For Mg4SiSnO8 (F-43m), the share of Mg replaced by Cd is sought at which its formation energy comes to -1.7378 eV/atom, within 0.0500 eV/atom, by means of PBEsol calculations performed with the unnamed code. Calculations are available only at 0, 25, 50, 75 and 100 %, so the answer can be given only in terms of these settings.

A first calculation at 50 % gives a value of -1.9888 eV/atom. The result falls short of the target, and because one run gives no indication of direction, a second run at 0 % is needed. It returns -2.5391 eV/atom. The last two runs, joined by a straight line, suggest that the target lies at about 73 %. The next run therefore uses 75 %, the nearest setting available, and gives -1.7421 eV/atom. With this value inside the tolerance, the search is complete, having taken three runs in total.